The goal is to find, among 13 crystals that contain cobalt, one with a net spin moment per atom of 1.34 μB to within 0.05 μB. We compute the net spin moment per atom candidate by candidate, using PBEsol in GPAW. Earlier calculations have the density of states near the Fermi level for all the candidates, listed below.

```
candidate	structure	DOS within 0.2 eV of the Fermi level (states/eV per atom)
MnCoNiPd	Pmmm	1.279
VCo3	I4/mmm	1.131
Co3Ni3Cu2	P4mm	1.178
Fe2Co3Ni3	Fmmm	0.839
MnAl5Co2CuPt	Pm	0.531
Co3Cu	Cmmm	1.103
Co2NiPt	Pmmm	1.101
Co4NiPt2	C2/m	1.174
GaCo2Pt2Ge	P-6m2	0.984
CoNi	P2/m	1.117
Ca2CoAg	P4/mmm	1.050
Co3Sn2SeO	R3m	0.451
LaCoPtSi2	I-4m2	0.567
```

Going by earlier results for crystals that contain cobalt, those whose density of states near the Fermi level is higher mostly have a net spin moment per atom that is larger. That steers the next pick.

Our first calculation is for Co2NiPt, which comes to 1.15 μB. Below the target. Next is Co3Ni3Cu2, whose density of states near the Fermi level is higher at 1.178 states/eV per atom, giving 0.82 μB. So Co3Ni3Cu2 is a step the wrong way, which tells us there's more to this than the density of states near the Fermi level. A crystal with a higher density of states near the Fermi level was required, since the result was too low. For MnCoNiPd, with 1.279 states/eV per atom, the calculation yielded 1.34 μB. This is the crystal that meets 1.34 μB, and we stop.